Choice of share of Al replaced by Sc to reach a specified mean nearest-neighbour distance for AlAgO2 (R-3m)

The aim is to find the share of Al replaced by Sc at which the mean nearest-neighbour distance of AlAgO2 (R-3m) reaches 1.9698 Å, to within 0.0030 Å. This is answered with LDA calculations in SIESTA. The set of permitted settings is limited to 0, 33.3, 66.7 and 100 %, and any run must use one of these.

The first run, at 33.3 %, gives 1.9609 Å.

This is below the target, and a single run does not show which way to move, so a second run is made at 0 %. It gives 1.9462 Å.

On a linear estimate from the two most recent runs, the target lies near 53 %. A run at 66.7 %, the nearest available setting, gives 1.9753 Å.

The target of 1.9698 Å falls between the results for 33.3 % and 66.7 %, two neighbouring settings, and outside the tolerance of both. The search therefore closes with no setting found. The nearest result is 1.9753 Å, from 66.7 %, and a straight-line estimate places the target at about 54 %.